**The minimum direct gap across crystals of space group R3m and the search for a match**

Among 14 crystals of space group R3m, we look for one with a minimum direct gap of 1.88 eV, within 0.06 eV, calculating the minimum direct gap with PBEsol in SIESTA 5.4.2 for one candidate at a time. Structural relaxation was carried out separately, with r2SCAN, ahead of these calculations.

The table below gives the mean atomic mass of each candidate, which is known beforehand.

| candidate | mean atomic mass (u) |
|---|---|
| B2AsP | 31.88 |
| Sc2AlIn2N5 | 41.66 |
| B2PN | 16.65 |
| Ga7As6P | 69.18 |
| AlGa3TlP5 | 59.54 |
| Al3Ga4Sb7 | 86.58 |
| Cd5SeS4 | 76.93 |
| Sc4Al3N7 | 25.63 |
| GaN | 41.87 |
| MgZnO2 | 30.42 |
| ScBiO3 | 60.39 |
| Ga3AlAs4 | 66.98 |
| Al7Sb6As | 71.03 |
| ZnCd4Se2S3 | 76.91 |

We are guided by earlier results for crystals of space group R3m, in which a higher mean atomic mass mostly came with a smaller minimum direct gap.

Calculating ScBiO3 first, we find a minimum direct gap of 1.41 eV. This is too low, so we turn to a crystal with a lower mean atomic mass: GaN, whose mean atomic mass is 41.87 u. It gives 1.88 eV. This is within the tolerance of the target value, so this crystal is the one we were looking for, found after two runs.